Here is our question. Which of 10 crystals of space group Fm-3m that contain antimony has a minimum direct gap of 0.745 eV, within 0.100 eV? We calculate the minimum direct gap for one candidate at a time, using PBEsol in VASP 6.6.1. Here is a table of the mean nearest-neighbour distance for all candidates. The values come from earlier calculations.

```
candidate   mean nearest-neighbour distance (Å)
Cs2AgSbBr6                               2.9893
Ba2InSbO6                                2.1948
Rb2NbSbO6                                2.1711
Rb2CuSbCl6                               2.6971
Ba2YSbO6                                 2.2116
NaSbF6                                   1.9519
Ba2LuSbO6                                2.2062
Cs2NaSbCl6                               2.8697
K2TlSbBr6                                3.0640
Rb3Sb                                    3.7915
```

Earlier results for crystals of space group Fm-3m that contain antimony show a trend. Those with a larger mean nearest-neighbour distance mostly have a smaller minimum direct gap. We use this to guide our choice.

The first candidate is Ba2InSbO6. Its minimum direct gap comes out as 0.885 eV. This result is too high. So we pick a crystal with a larger mean nearest-neighbour distance. We choose Ba2LuSbO6, whose mean nearest-neighbour distance is 2.2062 Å. It gives 3.486 eV. With Ba2LuSbO6, we got further from the target. The rule of thumb did not work here. Other things besides the mean nearest-neighbour distance matter. The search goes on. Since the value exceeds the target, the search moves to a larger mean nearest-neighbour distance. K2TlSbBr6, at 3.0640 Å, gives 0.701 eV. K2TlSbBr6 meets the target. Its value is 0.701 eV. The search took three runs.